Which share of Ga replaced by Sn gives GaAg3 (R-3m) a lattice parameter a of 5.8030 Å within 0.0090 Å? Calculations with PBEsol in the unnamed code answer this. No settings other than 0, 33.3, 66.7 and 100 % can be run.

We start at 100 % and obtain 5.8952 Å.

Since the first run, at the extreme setting, came out too high, the search can only move in one direction. 33.3 % comes next and gives 5.7991 Å.

The tolerance is met, and the search concludes.

The interpolated setting for exactly 5.8030 Å is about 36.0 %.